**Finding the pressure that gives ZrTi2VSi4 (Pmmm) a chosen lattice parameter a**

Our question is at what pressure the lattice parameter a of ZrTi2VSi4 (Pmmm) reaches 3.522 Å, allowing a tolerance of 0.004 Å. To answer it, we run calculations with r2SCAN+D3(BJ)-ATM in the unnamed code. Only 0, 3, 6 and 12 GPa are available as settings for the runs, and any answer must be chosen from among them.

The first run is made at 0 GPa and gives a value of 3.595 Å. With a value that is too high, we can use what physics tells us to pick the next setting. In this case pressure usually shortens the lattice parameters, which points toward 6 GPa, and that setting gives 3.552 Å.

If we draw a straight line through the two most recent results, it meets the target near 10.2 GPa. We therefore run at 12 GPa, the closest available setting, and get 3.522 Å. That result is close enough to the target, 3.522 Å, and the search ends after three runs.